Using HSE06 in the unnamed plane-wave code, I calculate the longitudinal speed of sound of one candidate at a time, looking among 10 crystals of space group Fm-3m that contain oxygen for a value of 7.185 km/s within 0.080 km/s. For guidance, here is the mean atomic mass of each candidate, known beforehand.

| candidate | mean atomic mass (u) |
|---|---|
| Ba2AlRuO6 | 49.87 |
| KBaV2O6 | 37.43 |
| Mg2Sc6O | 37.15 |
| Ca2SiGeO6 | 27.69 |
| Ba2TaGaO6 | 62.13 |
| Ba2TiTaO6 | 59.95 |
| Ba2ZrPdO6 | 56.83 |
| KBaTa2O6 | 63.43 |
| Ca2AlRuO6 | 30.42 |
| Sr2ZrPdO6 | 46.89 |

Earlier results for crystals of space group Fm-3m that contain oxygen show that those with a higher mean atomic mass mostly have a lower longitudinal speed of sound. I use this to guide the choice. The search begins with Ba2TiTaO6, with a longitudinal speed of sound of 6.545 km/s. Below the target, so the next candidate should have a lower mean atomic mass. Ba2AlRuO6, at 49.87 u, gives 6.783 km/s. A linear estimate places the target at about 32.84 u in mean atomic mass. Among the remaining crystals, Ca2AlRuO6 (30.42 u) is nearest. Its result is 8.568 km/s. A straight line through the last two results puts the target at a mean atomic mass of about 45.49 u. Of those left, Sr2ZrPdO6 comes nearest (46.89 u), and it gives 7.169 km/s. That puts it within the tolerance of the target, so this is the crystal sought, found after four runs.